I need the biaxial strain in the (0001) plane at which MgZn3O4 (P3m1) has a strain normal to the plane of 2.170 %, with a tolerance of 0.200 %. To find it I ran rigid-ion Morse calculations in LAMMPS 22 Jul 2025 at several settings. Only the following settings can be run: -1.6, -0.8, +0.8 and +1.6 %.

At -0.8 % the result is 1.099 %.

It is known that a crystal that is stretched in a plane usually gets thinner across it. The value I have is too low, so I stepped to -1.6 % on the appropriate side and obtained 2.099 %. That is within tolerance, so I stopped there.